The aim here is to find the share of Zn replaced by Hg at which ZnS (zinc blende) has an entropy at 298 K of 28.93 J/(K·mol of atoms) to within 0.70 J/(K·mol of atoms). We address this with PBEsol in Quantum ESPRESSO. Runs are available at 0, 25, 50, 75 and 100 % and at no other settings.

Beginning at 75 %, we find 40.16 J/(K·mol of atoms). This is too high, and a single run does not tell us which way to go, so we made a second run at 100 %. It gives 43.99 J/(K·mol of atoms). A straight line through the last two runs reaches the target at about 2 %. The nearest available setting is 0 %, which gives 29.23 J/(K·mol of atoms). This is within the tolerance of the target value, so the search ends here after three runs.